**Log: minimum direct gap of TiSnPb2O6 (I4/m) as a function of biaxial strain in the (100) plane**

I want to find the biaxial strain in the (100) plane at which the minimum direct gap of TiSnPb2O6 (I4/m) reaches 2.22 eV, within 0.02 eV, using PBE calculations in VASP 6.6.1. For this, I am restricted to runs at -2, -1, 0, +1 and +2 %.

First setting tried: -2 %. Result: 2.34 eV. My starting point was already at the end of the range, and the result there was too high. That leaves only one direction to go, so the next run was -1 %, which gave 2.29 eV.

A straight line through the last two runs reaches the target at about +0.4 %. The nearest setting available is 0 %, which gives 2.23 eV. That matches 2.22 eV within tolerance. Done.